Which of 14 crystals that contain arsenic has a lattice thermal conductivity at 300 K of 9.3 W/(m K), to within 2.0 W/(m K)? Candidates are calculated one after another with PET-OMat-S in UPET 0.3.1. The table below shows the Debye temperature of each candidate, as obtained in earlier calculations.

| candidate | structure | elastic Debye temperature (K) |
|---|---|---|
| AlIn2BiAs2 | Cm | 209 |
| Al7Sb2As2P3 | R3m | 377 |
| ZrCoAs | half-Heusler | 431 |
| Al2InAsP2 | I-4m2 | 377 |
| Al4CdAs4Te | R3m | 306 |
| Al2InSb2As | I-4m2 | 255 |
| Ga2InSbAs2 | P3m1 | 240 |
| Ga7Sb2As2P3 | R3m | 313 |
| AlGaBAs3 | P3m1 | 385 |
| B7Sb2As2P3 | R3m | 653 |
| AlGa2As2P | P3m1 | 365 |
| Al4As3P | R3m | 410 |
| Al3AsPN | Imm2 | 527 |
| AlIn2As2P | Cm | 290 |

In earlier results for crystals that contain arsenic, those with a higher Debye temperature have, for the most part, a higher lattice thermal conductivity at 300 K. The selection of candidates takes this into account. The first candidate is Al7Sb2As2P3, whose lattice thermal conductivity at 300 K comes out as 19.1 W/(m K). With the value too high, AlGa2As2P is chosen next for its lower Debye temperature of 365 K. The calculation returns 28.8 W/(m K). Contrary to expectation, AlGa2As2P gives a value further from the target. The Debye temperature is evidently not the only factor, and the search proceeds. With the value too high, AlIn2As2P is chosen next for its lower Debye temperature of 290 K. The calculation returns 16.9 W/(m K). A linear estimate from the two most recent results places the target near a Debye temperature of 242 K. The closest remaining candidate is Ga2InSbAs2 (240 K), which yields 4.9 W/(m K). A straight line through the last two results puts the target at a Debye temperature of about 258 K. Among the remaining candidates, Al2InSb2As comes nearest, with 255 K, and it gives 10.7 W/(m K). The result is within the tolerance, and the search ends with this crystal.